Which of 16 crystals of four elements has a formation energy of −2.7918 eV/atom, within 0.1000 eV/atom? I worked through them one at a time with r2SCAN calculations in VASP.

Here is the volume per atom for each candidate, taken from earlier calculations:

```
candidate,volume per atom (Å³)
CuPtTeS (I-4m2),18.27
Zn4TeSe2S (P3m1),23.35
Mg3CdSeS3 (Amm2),24.11
Hf3Co3Si2Ge (P-6),14.38
Cu4SiSn3P8 (C2),20.13
HfTi5C2N2 (C2),12.04
Sr2HfSnO6 (Fm-3m),13.63
MgHf2ZnO6 (R3),11.42
LaMgTiO4 (I4mm),12.37
ZrAl2PbO6 (P4/mmm),10.17
MgZn2TeSe2 (Cmc2_1),25.83
GaCuHg2S4 (Ama2),22.01
La2MgSiO6 (P4/mmm),11.04
ZrTiGe2O6 (P4/mmm),12.76
Mg2GaAgS4 (Pmn2_1),22.11
Al4NiPt2Ir (Cmmm),13.50
```

For crystals of four elements, earlier results show that those with a larger volume per atom mostly have a higher formation energy, so I used that to guide the choice.

First I calculated HfTi5C2N2 and got −1.2149 eV/atom. Since the value is too high, the next choice is ZrAl2PbO6, whose volume per atom is smaller at 10.17 Å³. The result is −2.8175 eV/atom. That matches −2.7918 eV/atom, so this is the crystal I was after, found in two runs.